# Setting the volume per atom of Nb3W2Mo2 (Fmm2) through the biaxial strain in the (001) plane

Which biaxial strain in the (001) plane gives Nb3W2Mo2 (Fmm2) a volume per atom of 17.253 Å³, within 0.020 Å³? Runs with PET-OMat-S in UPET settle the question. Calculations are available only at the following settings: 0, +0.75, +1.5 and +2.25 %.

The search begins at 0 %, with a result of 16.917 Å³. It is known that stretching a crystal usually gives it more volume. As the value is too low, the search moves to +1.5 % and obtains 17.140 Å³.

A straight line through the last two runs reaches the target at about +2.26 %. The nearest available setting, +2.25 %, gives 17.245 Å³. This is within the tolerance, which ends the search after three runs.